Finding the pressure that gives Ag3Bi2SbS6 (P-3m1) the wanted volume per atom

For Ag3Bi2SbS6 (P-3m1), we search for the pressure that gives a volume per atom of 20.514 Å³, with a tolerance of 0.080 Å³. The calculations use PBE in VASP 6.6.1. The available settings are 0, 1.5, 3 and 6 GPa. Nothing in between can be computed.

Our starting point is 0 GPa, with a result of 22.179 Å³. A value that is too high has to be corrected, and because pressure lowers the volume per atom, the correction means going to 3 GPa. That run gives 21.233 Å³.

The linear estimate from the last two runs is about 5.3 GPa. At 6 GPa, the nearest available setting, we get 20.485 Å³. That is close enough to 20.514 Å³, and the search ends after three runs.